# Which of the crystals of space group P-6m2 has the wanted maximum zone-centre phonon frequency without LO shift

Among 9 crystals of space group P-6m2, a crystal with a maximum zone-centre phonon frequency without LO shift of 479.9 cm⁻¹, within 20.0 cm⁻¹, is sought. Each maximum zone-centre phonon frequency without LO shift comes from an LDA calculation in VASP, done one candidate after another. Each candidate's mean atomic mass is known beforehand and shown in the table below.

| candidate | mean atomic mass (u) |
|---|---|
| GaAlN2 | 31 |
| CsBa2PCl2 | 85 |
| RbZnCO3F | 33 |
| Mg2IBr3 | 69 |
| ZrTaN2 | 75 |
| NaNbSeS | 57 |
| AgAu2Sn | 155 |
| TaMoC2 | 75 |
| AlBAs2 | 47 |

The choice is guided by earlier results for crystals of space group P-6m2: those with a higher mean atomic mass mostly have a lower maximum zone-centre phonon frequency without LO shift.

1. First, Mg2IBr3 is calculated, giving 297.9 cm⁻¹.
2. Since the result is too low, NaNbSeS is chosen for its lower mean atomic mass (57 u). It gives 417.7 cm⁻¹.
3. Using a straight line through the last two results, the target mean atomic mass is about 51 u. Among the remaining candidates AlBAs2 is closest, at 47 u, and yields 580.4 cm⁻¹.

The search ends without a match. Based on the results so far and the rule guiding the search, the wanted crystal should have a mean atomic mass between 47 u and 57 u, but none of the untried candidates falls in that range. The closest result was that of NaNbSeS, at 417.7 cm⁻¹.